## Locating the biaxial strain in the (100) plane at which MnO2 (Pnma) reached the desired volume per atom

The search concerned MnO2 (Pnma): at which biaxial strain in the (100) plane would its volume per atom be 9.853 Å³, within 0.007 Å³? It was carried out with PBEsol in VASP. Calculations could be performed at 0, +0.75, +1.5 and +2.25 %, and at these settings alone.

Starting at 0 %, the calculation gave 9.840 Å³. Because stretching a crystal usually gives it more volume, and the value up to this point was too low, +0.75 % was taken as the next setting. It yielded 9.857 Å³. Since the value was within the tolerance, the search concluded, having required two runs in all. Interpolating between the runs, exactly 9.853 Å³ would have been reached at about +0.574 %.